Using PBEsol in GPAW, I looked for the biaxial strain in its plane at which the ionisation energy of MnBr2 (single layer) equals 5.85 eV to within 0.01 eV. The settings available to me were limited to 0, +0.5, +1 and +1.5 %.

The first calculation, at 0 %, comes out at 5.76 eV. Because I had started at an extreme setting and fallen short, there was only one direction left to go. I moved to +0.5 % and obtained 5.79 eV. By a straight line through the last two points, the target should lie around +1.50 %. At +1.5 %, the nearest setting, the result is 5.85 eV. This falls within the tolerance, and I stopped there.